Among 16 films that contain oxygen, the one with an ionisation energy of 4.99 eV, within 0.10 eV, was sought. The ionisation energy was calculated for one candidate at a time with r2SCAN in VASP 6.6.1. The following table gives the mean nearest-neighbour distance of the candidates, taken from earlier calculations.

| candidate | crystal structure | film | mean nearest-neighbour distance (Å) |
|---|---|---|---|
| Zn2AgBO4(100) | I-42m | 9.5 Å | 1.70 |
| TeO2(101) | P4_12_12 | 8.1 Å | 1.88 |
| Y2O3(010) | Pccn | 12.1 Å | 2.13 |
| Zn2CdO3(110) | I4/mmm | 9.0 Å | 2.12 |
| LaCuSeO(100) | P4/nmm | 4.0 Å | 2.34 |
| Na2SeO4(010) | Fddd | 10.4 Å | 1.84 |
| CuBiSeO(100) | P4/nmm | 9.7 Å | 2.30 |
| NaNO2(110) | Imm2 | 14.8 Å | 1.55 |
| TaNO(001) | C2/m | 12.8 Å | 1.94 |
| LiGaPb2O6(10-10) | P-31m | 9.3 Å | 1.93 |
| TiO2(110) | P4_2/mnm | 13.0 Å | 1.87 |
| MgTi2O5(001) | Cmcm | 10.0 Å | 1.84 |
| Bi2SeO2(101) | I4/mmm | 11.1 Å | 2.34 |
| ThSeO(100) | P4/nmm | 4.0 Å | 2.54 |
| La2ZnNiO6(11-20) | R-3 | 11.0 Å | 1.98 |
| TaAlO4(110) | I4_1md | 6.9 Å | 1.87 |

In the search, use was made of the tendency, seen in earlier results for films that contain oxygen, of a larger mean nearest-neighbour distance to go mostly with a lower ionisation energy.

A value of 7.51 eV was obtained for the first candidate, Na2SeO4(010).

Too high a result led to the choice of a crystal with a larger mean nearest-neighbour distance, namely LaCuSeO(100) (2.34 Å), which yielded 4.04 eV.

A straight line through the last two results indicates a mean nearest-neighbour distance near 2.20 Å. Among those left, Y2O3(010) (2.13 Å) is nearest and gave 4.22 eV.

This result is too low, so a candidate with a smaller mean nearest-neighbour distance was taken next: La2ZnNiO6(11-20), with a mean nearest-neighbour distance of 1.98 Å. It gave 6.38 eV.

Drawing a straight line through the last two results gives a mean nearest-neighbour distance of about 2.08 Å. Calculation of Zn2CdO3(110), the nearest remaining candidate at 2.12 Å, yielded 5.03 eV.

Since the result corresponds to the target of 4.99 eV, this crystal was taken as the one sought.